We search 11 crystals of space group P-6m2 for a density of 7.1 g/cm³, allowing 0.2 g/cm³. One candidate at a time is calculated with PBE in VASP. For all candidates, the mean atomic mass is known in advance:

```
candidate  mean atomic mass (u)
SmTa3Cl2                  127.4
Be3Ga3C2                   32.5
ZnSn4N                     92.4
FeCo3                      58.2
ScAl3F                     29.0
ZnBeTeO                    54.5
B3C                        11.1
ZrIn2Te2                  115.2
ZnBe4Se                    30.1
Zn2NF                      40.9
W2Cl3                      94.8
```

Earlier results for crystals of space group P-6m2 show that those with a higher mean atomic mass mostly have a higher density. This guides the choice of the next candidate.

First comes W2Cl3, whose density is 5.1 g/cm³. The result is too low. With a higher mean atomic mass of 127.4 u, SmTa3Cl2 is next and gives 7.1 g/cm³. The match is within the tolerance, so the search over crystals is complete.